Tuning the mean nearest-neighbour distance of HfTiO4 (P2/c) through the biaxial strain in the (001) plane

The question is at which biaxial strain in the (001) plane the mean nearest-neighbour distance of HfTiO4 (P2/c) reaches 1.949 Å, within 0.001 Å. It is answered by PET-OMat-S calculations in UPET 0.3.1. Runs may be carried out at -0.8, 0, +0.8 and +1.6 %, and at no other settings.

First, 0 % is tried. This gives 1.945 Å. Because stretching a crystal usually moves its atoms apart, a value that is too low indicates on which side the next setting should lie. The setting +1.6 % was taken and yielded 1.951 Å. The last two runs are joined by a straight line, which meets the target at about +1.07 %. The nearest setting, +0.8 %, gives 1.948 Å. The target of 1.949 Å is reached within the tolerance. No further settings were tried.

The runs are summarised below in the order in which they were made.

\begin{tabular}{lr}
\hline
strain (\%) & mean nearest-neighbour distance (Å) \\
\hline
0 & 1.945 \\
1.6 & 1.951 \\
0.8 & 1.948 \\
\hline
\end{tabular}